## Which biaxial strain in the (001) plane gives Hf3CoRu2As3 (Amm2) the right density

So, for Hf3CoRu2As3 (Amm2): which biaxial strain in the (001) plane brings its density to 11.95 g/cm³, to within 0.01 g/cm³? We'll work it out with MACE-MPA-0, using MACE. Keep in mind that the choices are -0.75, 0, +0.75 and +1.5 %. We can't do a run at any other setting.

Our first run is at +1.5 %, and it comes out at 11.70 g/cm³. The value so far is too low, and we know that stretching a crystal usually lowers its density. That points us to +0.75 %, which gives 11.79 g/cm³.

If you draw a straight line through the last two points, it reaches the target near -0.58 %. So we go to -0.75 %, the closest available, and get 11.95 g/cm³. This result meets the target within the tolerance, and with three runs made, we're finished.